For Ti (hcp), I'm looking for the pressure that gives a Drude plasma energy of 4.032 eV ± 0.006 eV, using PBEsol in the unnamed plane-wave code. The settings we could run are 0, 1.5, 3 and 4.5 GPa. Nothing in between was computed.

Starting point 4.5 GPa, result 4.067 eV. First run: an extreme setting, and the value is too high. There is nothing further out in that direction, so the search moves the other way. 1.5 GPa gives 3.990 eV. Drawing a straight line through the last two results puts the target near 3.1 GPa. I ran the nearest setting, 3 GPa, and got 4.031 eV. This one is inside the tolerance, and the search ends with three runs.

The table below lists every run so far, oldest first.

<table>
<tr><th>pressure (GPa)</th><th>Drude plasma energy (eV)</th></tr>
<tr><td>4.5</td><td>4.067</td></tr>
<tr><td>1.5</td><td>3.990</td></tr>
<tr><td>3</td><td>4.031</td></tr>
</table>